The goal here is to find, among 11 crystals that contain sulfur, one with a band gap of 0.68 eV, within 0.10 eV. Candidates were calculated one after another with LMBJ in VASP. Be aware that the structures were not relaxed with the same method. The relaxation was done earlier with r2SCAN. For each candidate the mean atomic mass is already known. It is listed here.

| candidate | structure | mean atomic mass (u) |
|---|---|---|
| Li2GaInS4 | I-42m | 40.83 |
| Zn2AlAgS4 | I-42m | 49.23 |
| AgHgSI | Pmma | 116.86 |
| LiTaCu2S4 | P-42m | 55.40 |
| Zn2AlAgS3O | Cm | 47.22 |
| ZnBeS2 | Pmc2_1 | 34.63 |
| CaWS4 | I4_1/a | 58.69 |
| B2CS | I-42d | 16.42 |
| SnS | Cmcm | 75.38 |
| GaInCu2S4 | I-42m | 54.98 |
| ZnCd3S4 | P3m1 | 66.36 |

Within crystals that contain sulfur, the mean atomic mass and the band gap have mostly moved in opposite directions in earlier results: a higher mean atomic mass, a smaller band gap. That helps decide where to look.

1. A first calculation for B2CS yields a band gap of 2.38 eV.
2. Since the value is too high, the next candidate should have a higher mean atomic mass. That is LiTaCu2S4, at 55.40 u, and it yields 2.20 eV.
3. Above the target, so the search turns to a higher mean atomic mass. For SnS, with a mean atomic mass of 75.38 u, the result is 0.69 eV.

This crystal meets the target of 0.68 eV and is the one we wanted. The search took three runs.